# Band gap screening of crystals that contain oxygen against a target value

Using GPAW with PBEsol+D3, the band gap is calculated for candidates from 17 crystals that contain oxygen, one at a time, until one reaches 2.7 eV within 0.2 eV. The crystal structures were relaxed beforehand with PBE+D3(BJ), a different method from the one used for the values here.

For each candidate, the mean atomic mass is available in advance, as follows.

```
candidate  structure  mean atomic mass (u)
BPO4            I222                    18
GaAgH4O4        P2/m                    25
InClO           Pmmn                    55
ZnSn3O4         I4mm                    61
As5P3O12          P1                    33
Bi2Se2O       P4/nmm                   118
MgSnO2          P4mm                    44
Mg2H2O3        P-3m1                    14
ZnI2O6            P3                    46
Sb3As5O12         P1                    47
AlHO2         Pmn2_1                    15
AlHO2           Pnma                    15
CuSnO2          P4mm                    54
ZnSnO2          P4mm                    54
SnO           P4/nmm                    67
AlHO2           Pnnm                    15
AlHO2           Pmmn                    15
```

Earlier results for crystals that contain oxygen show that those with a higher mean atomic mass mostly have a smaller band gap, and this guides the choice of candidates.

First to be calculated is AlHO2 (Pmmn), with a band gap of 5.0 eV. Since the result is above the target, MgSnO2 is chosen next for its higher mean atomic mass of 44 u. Its result is 1.4 eV. A straight line through the two most recent results gives an estimated mean atomic mass of 34 u for the target. As5P3O12, whose mean atomic mass of 33 u is the nearest available, gives 2.9 eV. This meets the target of 2.7 eV to within tolerance, and the search among the crystals ends.